Which of 10 crystals that contain germanium has a maximum zone-centre phonon frequency without LO shift of 249.77 cm⁻¹, within 10.00 cm⁻¹? The candidates are calculated one by one with PBEsol in GPAW. For all candidates, the mean atomic mass is available beforehand. The values are as follows.

```
candidate	structure	mean atomic mass (u)
Mg4GeBr4	P-43m	54.39
SiGe3Sn2	Cm	80.57
Si2Ge2SnC	I-4m2	55.36
CsGeI2Br	P4/mmm	107.85
TiNbGe2	Cmmm	71.51
NbRhGe	half-Heusler	89.48
Pd2SiGe	P4/mmm	78.39
ZnGeN2	P3m1	41.51
SiGe	Ama2	50.36
SiGe2Sn	I-42d	73.01
```

Earlier results for crystals that contain germanium show that those with a higher mean atomic mass mostly have a lower maximum zone-centre phonon frequency without LO shift. This guides the choice of candidates. Starting with CsGeI2Br, the calculation gives a maximum zone-centre phonon frequency without LO shift of 65.55 cm⁻¹. Since the value is too low, a candidate with a lower mean atomic mass follows, namely NbRhGe with 89.48 u. The calculation gives 248.19 cm⁻¹. This crystal is therefore the one sought, and the search ends.